Which pressure gives K2Na2I2O (I4/mmm) the minimum direct gap we want

Goal: find the pressure at which the minimum direct gap of K2Na2I2O (I4/mmm) is 1.421 eV, give or take 0.006 eV. The calculations are done with PBEsol in VASP. Runs can only be done at the following settings: 0, 1, 2 and 4 GPa.

Our first run is at 0 GPa, with a result of 1.406 eV. The first run already used the setting at one end of the range, and the result came out too low. That leaves only the settings on one side, so the next run uses 1 GPa, which gives 1.438 eV. No setting hits the target here. 0 GPa and 1 GPa sit next to each other and their results bracket 1.421 eV, yet both miss the tolerance. The nearest one is 0 GPa, at 1.406 eV, and interpolating linearly between them puts the target at roughly 0.5 GPa.